Among 9 crystals of space group C2/m that contain oxygen, a crystal is sought whose minimum direct gap equals 3.895 eV, within 0.100 eV. Each candidate is calculated in turn with G0W0@PBE in VASP. The crystal structures were relaxed beforehand with r2SCAN.

For all candidates, the mean atomic mass is known already, as listed here.

| candidate | mean atomic mass (u) |
|---|---|
| Si3GeO8 | 23.7 |
| V2Zn2O7 | 31.3 |
| HfTiGe2O8 | 41.6 |
| Ge3PbO8 | 46.1 |
| Na2LaYO4 | 42.2 |
| Ge3SnO8 | 38.7 |
| ZrSi2GeO8 | 29.0 |
| SiGe3O8 | 31.2 |
| HfTi3O8 | 37.5 |

Among crystals of space group C2/m that contain oxygen, a higher mean atomic mass has mostly gone with a smaller minimum direct gap in earlier results. The choice of candidate follows this.

As a starting point, Ge3SnO8 is calculated, giving a minimum direct gap of 3.175 eV. The value is below the target. Moving to a lower mean atomic mass, the search turns to V2Zn2O7 (31.3 u), which gives 3.948 eV. This crystal is therefore the one sought, and the search ends.